The question is which share of C replaced by Ge brings the volume per atom of C (diamond) to 5.30 Å³, within 0.90 Å³. It is answered with GFN1-xTB in tblite 0.8.0. The data set covers 0, 37.5, 50, 87.5 and 100 % and no other settings.

Run 1 is at 37.5 %. The result is 10.36 Å³.

The result is above the target. A second run at 50 % shows the direction. It gives 12.42 Å³.

A straight line through the last two runs reaches the target at about 7 %. The nearest available setting is 0 %. It gives 5.57 Å³.

The result is within the tolerance, so no further run is needed.